At which pressure does the volume per atom of Zn2GeSnO6 (R3) reach 10.010 Å³, within 0.040 Å³? Calculations with PET-MAD-S 1.6 in UPET answer this. Calculations are available only at the following settings: 0, 4, 8, 12 and 16 GPa.

A first run at 4 GPa yields 10.378 Å³.

The value so far is too high. Since pressure lowers the volume per atom, the next setting should lie on the side this indicates, so we try 12 GPa. It gives 9.983 Å³. This lies close enough to the target, and we stop here.